This search varies the biaxial strain in the (010) plane for Ta3WN4 (Imm2). The target in-plane stress is 10.677 GPa, within 1.000 GPa. Each run is a calculation with r2SCAN in VASP. Calculations can be done at -2, -1, +1 and +2 % and at no other setting.

Start at +1 %. The run gives 7.538 GPa.

The value is too low. We know that more stretching needs more tensile stress. So we move to +2 %. The result is 14.480 GPa.

The search ends without a match. The target 10.677 GPa lies between the results for +1 % and +2 %. These are neighbouring settings. Both results miss the tolerance. Setting +1 % comes closest, at 7.538 GPa. Linear interpolation gives about +1.5 %.